Searching crystals of three elements for a target band gap

Which of 11 crystals of three elements has a band gap of 5.6 eV, to within 0.2 eV? We calculate the band gap one candidate at a time with B3LYP in VASP 6.6.1. Before these calculations, all structures had been relaxed with PBEsol.

For guidance, the table below gives the known mean atomic mass of each candidate.

| candidate | structure | mean atomic mass (u) |
|---|---|---|
| CsCdCl3 | R-3m | 70 |
| ScNbO4 | Cmmm | 34 |
| Mg2GeO4 | I-42d | 26 |
| SrIF | P4/nmm | 78 |
| Mg2SnO4 | I-42d | 33 |
| CaCd2P2 | P-3m1 | 65 |
| CaMoO4 | I4_1/a | 33 |
| Ga3SbAs2 | I-4m2 | 80 |
| CaCd2As2 | P-3m1 | 83 |
| Mg2SiO4 | I-42d | 20 |
| ZrHfO4 | P2_1/c | 56 |

The choice is guided by a trend seen in earlier results for crystals of three elements: a higher mean atomic mass mostly means a smaller band gap.

The first candidate is Mg2SnO4, and its band gap comes out as 4.2 eV. That falls short. A crystal with a lower mean atomic mass is next, namely Mg2SiO4 at 20 u, giving 6.9 eV. A straight line through the last two results puts the target at a mean atomic mass of about 26 u. Of the crystals left, Mg2GeO4 comes nearest, at 26 u, and gives 5.5 eV. So this is the crystal that matches the target of 5.6 eV, and the search ends.